The aim was a volume per atom of 26.418 Å³ for GaInSe2 (I222), to within 0.040 Å³, by adjusting the biaxial strain in the (001) plane. The calculations used r2SCAN in GPAW. It should be said that the calculations are restricted to -0.75, 0, +0.75 and +1.5 %.

At −0.75 %, the calculation gives 25.701 Å³. Because stretching a crystal usually gives it more volume, and the current value is too low, the appropriate next step is 0 %. The run there gives 25.934 Å³. Drawing a straight line through the two most recent points puts the target near +1.56 %, so the next run is at +1.5 %, the closest setting available, and it yields 26.414 Å³. This agrees with 26.418 Å³ within the tolerance, so no further runs are needed.